This memo records a search for the biaxial strain in the (001) plane at which In2Cu2SeS3 (C2) reaches a volume per atom of 21.29 Å³, give or take 0.01 Å³. All runs use PBEsol in VASP 6.6.1. Runs are available only at -1.5, -1, -0.5 and 0 %.

At -1 % the result is 21.38 Å³. Status: the value is too high. From physics, stretching a crystal usually gives it more volume. I therefore ran -1.5 % next, which returned 21.29 Å³. This value is acceptable, and I stopped the search.